Calculations with PBE in VASP 6.6.1 were run to find the share of P replaced by Sb that brings the density of Al3As2P (Imm2) to 3.83 g/cm³, within 0.03 g/cm³. For this search, the permitted settings are 0, 25, 50, 75 and 100 % and no others.

The first run, at 75 %, gives 3.68 g/cm³.

Too low so far. A single run cannot show the direction, so the next run is at 50 %, which gives 3.53 g/cm³.

From a linear estimate through the last two runs, the target lies at about 100 %. The closest setting, 100 %, gives 3.81 g/cm³.

The target of 3.83 g/cm³ is met within the tolerance, and no further runs are needed.